We seek the strain along [001] under uniaxial stress at which CrAlFeSb (P2_1) has a density of 7.07 g/cm³, to within 0.01 g/cm³, and determine it with PET-OMat-S calculations in UPET. Calculations are available only at the following settings: -2, -1, 0, +1 and +2 %.

At -1 %, the starting point, the result is 7.11 g/cm³.

The value so far is too high. Since stretching a crystal usually lowers its density, the next setting lies on the side that corrects this, and it is +1 %. It gives 7.04 g/cm³.

Drawing a straight line through the last two results, we expect the target at about +0.1 %. The closest setting we can use is 0 %. It gives 7.07 g/cm³.

The target of 7.07 g/cm³ is thus met within the tolerance, and the search ends.